**How the density of Ga6SbAs3P2 (Cm) depends on share of Ga replaced by Al: status of the search**

The question for Ga6SbAs3P2 (Cm) is at which share of Ga replaced by Al its density reaches 5.015 g/cm³, within 0.080 g/cm³. I am answering it with PBEsol calculations in VASP 6.6.1. For this question I am limited to the settings 0, 33.3, 50, 83.3 and 100 %, and I cannot place runs between them.

At 100 % I get 3.429 g/cm³. First run: extreme setting, value too low. Remaining settings lie on one side. Run at 50 % gives 4.234 g/cm³.

From a straight line through the two most recent points, the target should be near 1 %. Running at 0 %, the closest available setting, gives 5.048 g/cm³. This result lies within the tolerance, and I ended the search at this point.

The table below lists all the runs I have described so far, in the order I made them.

```
share replaced (%)  density (g/cm³)
100                           3.429
50                            4.234
0                             5.048
```